**A survey of crystals of the NiAs type that contain tin for a prescribed minimum optical phonon frequency**

To find a crystal with a minimum optical phonon frequency of 54.69 cm⁻¹, within 2.00 cm⁻¹, among 8 crystals of the NiAs type that contain tin, the candidates are calculated successively with PBEsol in VASP.

Previous calculations supply the following values of the volume per atom for the candidates.

| candidate | volume per atom (Å³) |
|---|---|
| RhSn | 18.8 |
| IrSn | 19.2 |
| AuSn | 22.5 |
| InSn | 28.3 |
| PtSn | 20.0 |
| AgSn | 22.5 |
| CuSn | 18.5 |
| PdSn | 19.8 |

Among crystals of the NiAs type that contain tin, a larger volume per atom has in earlier results mostly gone together with a lower minimum optical phonon frequency. The search draws on this tendency.

For IrSn, the first candidate, the calculation yields 104.97 cm⁻¹.

The result lies above the target. A candidate with a larger volume per atom is therefore selected, namely AuSn, at 22.5 Å³, and its calculation yields 53.57 cm⁻¹.

Accordingly, this is the crystal that was looked for, and no further candidates need be examined.